Setting the density of LaRu2 (cubic Laves) by varying the share of Ru replaced by Al

For LaRu2 (cubic Laves), the share of Ru replaced by Al giving a density of 8.6 g/cm³ (within 0.3 g/cm³) is determined by a series of PET-OMat-S runs in UPET. Calculations are available for 0, 25, 50, 75 and 100 % only.

Starting at 100 %, a value of 4.7 g/cm³ is obtained. Since the value at the extreme setting was already too low, the search is limited to the settings on one side. 75 % is tried next and gives 6.1 g/cm³. A straight line through the last two runs reaches the target at about 30 %. The nearest available setting, 25 %, gives 8.7 g/cm³. The target is thus met within the tolerance after three runs.